This memo records a search among 10 films with (11-20) faces for an electron affinity of 4.627 eV within 0.060 eV, calculating one candidate at a time with PBEsol in VASP 6.6.1. The geometries used here come from an earlier relaxation with PBE.

Known band gaps of the candidates, from earlier calculations, are as follows.

| candidate | crystal structure | film | band gap (eV) |
|---|---|---|---|
| TiSiC2(11-20) | P6_3mc | 8.0 Å | 0.872 |
| LiTaO3(11-20) | R3c | 10.4 Å | 3.390 |
| InN(11-20) | wurtzite | 7.2 Å | 0.516 |
| LiGaSe2(11-20) | R3m | 8.1 Å | 1.294 |
| Al4C3(11-20) | R-3m | 6.7 Å | 1.421 |
| AlInS3(11-20) | R3c | 12.7 Å | 1.424 |
| NaLiAl2S4(11-20) | P3m1 | 9.6 Å | 2.253 |
| AlGaSbAs(11-20) | P3m1 | 6.3 Å | 0.432 |
| ZnSnAsP(11-20) | R3m | 8.3 Å | 0.337 |
| Si2GeC(11-20) | R3m | 3.4 Å | 0.577 |

Among films with (11-20) faces, band gap and electron affinity mostly move in opposite directions in earlier results: a larger band gap goes with a smaller electron affinity. The search uses this. The first candidate is Si2GeC(11-20), with an electron affinity of 4.274 eV. Since the value falls short of the target, AlGaSbAs(11-20) is chosen next for its smaller band gap of 0.432 eV. Result: 4.664 eV. The target of 4.627 eV is met by this crystal, and the search stops here.